**The strain along [001] under uniaxial stress at which SrWO4 (I4_1/a) reaches a set density**

At which strain along [001] under uniaxial stress does the density of SrWO4 (I4_1/a) come to 6.285 g/cm³, within 0.006 g/cm³? The search answers this with PBEsol calculations in VASP 6.6.1. Calculations are available only at 0, +1.2, +2.4 and +3.6 %.

A first calculation at 0 % yields 6.408 g/cm³. A result that is too high calls for a change of setting. The change is chosen because stretching a crystal usually lowers its density. +1.2 % is taken next. It yields 6.367 g/cm³. The straight line through the last two points gives +3.6 %. The nearest possible setting is +3.6 %. There the value is 6.287 g/cm³. This is within the tolerance. The search ends here.